The biaxial strain in the (0001) plane needed for a chosen band gap in BN (P6_3/mmc)

Target: a band gap of 3.422 eV for BN (P6_3/mmc), with a tolerance of 0.020 eV. We vary the biaxial strain in the (0001) plane and calculate each case with rVV10 in Quantum ESPRESSO 7.5. The available runs are at -2, -1, 0, +1 and +2 % only.

Run one, at 0 %: 3.581 eV. That is too high. One run does not tell us which way to go, so we try +1 % next and get 3.498 eV.

A linear estimate through the last two runs points to about +1.9 %. We run the nearest setting, +2 %, and obtain 3.416 eV. That lands within the tolerance around the target 3.422 eV, and we stop.

Laid out in one table, in the order they were done, the runs look like this:

| strain (%) | band gap (eV) |
|---|---|
| 0 | 3.581 |
| 1 | 3.498 |
| 2 | 3.416 |